**Finding the pressure that gives TeSO6 (R-3) the wanted lattice parameter a**

For TeSO6 (R-3), we look for the pressure at which the lattice parameter a comes to 4.6159 Å, allowing 0.0030 Å either way. We use PET-MAD-S 1.6 in UPET for each calculation. Only the settings 0, 1.5, 3 and 4.5 GPa can be used for the runs, so we have to pick from this list.

The first run, at 0 GPa, gives 4.6346 Å. So far the value is too high. Here some physics helps: pressure usually shortens the lattice parameters. Following that, we try 3 GPa and get 4.5983 Å. Following a straight line through the last two runs, the target should be at about 1.5 GPa. So we try 1.5 GPa, the nearest available setting, and get 4.6161 Å. That is close enough to the target of 4.6159 Å, so the search stops here after three runs.